We sought which of 14 crystals of space group P3m1 has a maximum zone-centre phonon frequency without LO shift of 306.67 cm⁻¹, within 10.00 cm⁻¹, calculating the maximum zone-centre phonon frequency without LO shift one candidate at a time with PET-OMAD-S+D3(BJ) in UPET.

Each candidate's mean atomic mass, known in advance, is listed below.

```json
[
  {"candidate": "InAlSb2", "mean atomic mass (u)": 96},
  {"candidate": "Al5InP6", "mean atomic mass (u)": 36},
  {"candidate": "ZnCdTe2", "mean atomic mass (u)": 108},
  {"candidate": "W2Te3Se", "mean atomic mass (u)": 138},
  {"candidate": "W4Te3Se5", "mean atomic mass (u)": 126},
  {"candidate": "MgCd5Te6", "mean atomic mass (u)": 113},
  {"candidate": "Ga6As5P", "mean atomic mass (u)": 69},
  {"candidate": "AlGaIn4P6", "mean atomic mass (u)": 62},
  {"candidate": "K2Al2Se3S", "mean atomic mass (u)": 50},
  {"candidate": "MgCdPI", "mean atomic mass (u)": 74},
  {"candidate": "Mg2ZnCdTe4", "mean atomic mass (u)": 92},
  {"candidate": "Ga2InSb3", "mean atomic mass (u)": 103},
  {"candidate": "AlGaInP3", "mean atomic mass (u)": 51},
  {"candidate": "Zn2Cd2TeS3", "mean atomic mass (u)": 72}
]
```

Among crystals of space group P3m1, a higher mean atomic mass has mostly gone with a lower maximum zone-centre phonon frequency without LO shift in earlier results, and the choice of candidates is guided by this.

For the first candidate, Zn2Cd2TeS3, the calculation gives 334.60 cm⁻¹. The value lies above the target, and the next candidate, MgCdPI, has a higher mean atomic mass of 74 u. It yields 399.06 cm⁻¹. The value for MgCdPI departs further from the target, against the expected trend, so the mean atomic mass is evidently not the only factor. As the result is too high, InAlSb2 was taken next because of its higher mean atomic mass, 96 u, and it gives 307.92 cm⁻¹. Since this lies within the tolerance, this crystal is the one that was looked for, and three runs were needed in all.